### Which of the crystals of space group Pm that contain arsenic has the band gap we want

I used PBE in Quantum ESPRESSO to find which of 10 crystals of space group Pm that contain arsenic reaches a band gap of 0.28 eV. The tolerance was 0.03 eV, and each run covered one candidate. The crystal structures had been relaxed beforehand with PBEsol, a different method from the one used here.

This table lists the known mean atomic mass of every candidate.

| candidate | mean atomic mass (u) |
|---|---|
| Al2GaInSb3As | 84.84 |
| SbAs3 | 86.63 |
| Al2GaInAsP3 | 50.79 |
| AlIn3As4 | 83.89 |
| MnCrNi2As2 | 62.36 |
| Al2GaInSbAs3 | 73.13 |
| Al2Ga3In3As8 | 75.44 |
| Ga2In2As3N | 75.98 |
| Al3GaSbAs2P | 56.66 |
| Al4Sb2AsP | 57.17 |

For crystals of space group Pm that contain arsenic, earlier results link the two properties in opposite directions. Those with a higher mean atomic mass mostly have a smaller band gap. I picked candidates on that basis.

I started with Al3GaSbAs2P, which gives 0.66 eV.

That is too high. So the next candidate has a higher mean atomic mass: Al2Ga3In3As8, at 75.44 u. It gives 0.28 eV.

This is the one. The search among the crystals stops here.